**Which of the crystals that contain silicon has the wanted minimum direct gap?**

The goal is a minimum direct gap of 1.228 eV, within 0.200 eV. The candidates are 13 crystals that contain silicon. We calculate them one after the other with revTPSS, using VASP. Before these calculations, the structures were relaxed with a different method, r2SCAN.

The mean atomic mass of each candidate is already known. It is listed below.

```
candidate,mean atomic mass (u)
ZrSiO4 (P321),30.6
SiC (R3m),20.0
SnSiO4 (P321),35.1
Zn4SiSnO8 (F-43m),38.3
Si2GeSnO8 (P3m1),31.3
NaLaSi2O6 (P4/mmm),31.4
SiGe5N8 (Pm),35.9
Si2GePbO8 (P3),38.7
WSi2GeO8 (P3m1),36.7
Ru4Si3Ge (R3),70.1
HfSiO4 (P2),45.1
Y2Si2O7 (P2_1/c),31.5
MgCu2SiSe4 (Pmn2_1),61.9
```

Earlier results for crystals that contain silicon show a pattern. Those with a higher mean atomic mass mostly have a smaller minimum direct gap. This guides our choice.

First we calculate NaLaSi2O6. Its minimum direct gap is 4.203 eV. This is too high. So we pick a crystal with a higher mean atomic mass: MgCu2SiSe4, with 61.9 u. It gives 1.092 eV. This matches the target of 1.228 eV. The search ends here.